## Screening crystals that contain sulfur by minimum direct gap

Which of 15 crystals that contain sulfur has a minimum direct gap of 2.59 eV, within 0.09 eV? We calculate the minimum direct gap with PBE in CP2K 2026.2, one candidate at a time. The structures come from an earlier relaxation with PBEsol. Below we list the mean atomic mass of the candidates, known beforehand.

| candidate | structure | mean atomic mass (u) |
|---|---|---|
| Pb6SeS5 | C2/m | 123.5 |
| GaCuSeS | I2_12_12_1 | 61.1 |
| Ge3Te2S | Cm | 84.2 |
| Cd5SeS4 | R3m | 76.9 |
| Sr2NbInS6 | Pmm2 | 57.5 |
| CsTlP2S6 | Imm2 | 59.2 |
| NaYSO | P3m1 | 40.0 |
| Sr3Nb4Pb3S16 | C2/m | 68.0 |
| In2S3 | R-3c | 65.2 |
| Ga2TeS2 | I4_1md | 66.2 |
| ZnCd3S4 | Pm | 66.4 |
| Zn3CdS4 | P3m1 | 54.6 |
| Cd4HgSe4S | R3m | 99.8 |
| Mg5SeS4 | R3m | 32.9 |
| Li2CuAgS2 | P-6m2 | 41.6 |

The choice follows a trend seen in earlier results for crystals that contain sulfur. Those with a higher mean atomic mass mostly have a smaller minimum direct gap.

The first candidate is Zn3CdS4. It gives 1.63 eV. Since the value lies below the target, we move to a lower mean atomic mass and take Mg5SeS4, at 32.9 u. It yields 2.61 eV. That value matches the target, 2.59 eV, and the search ends after two runs.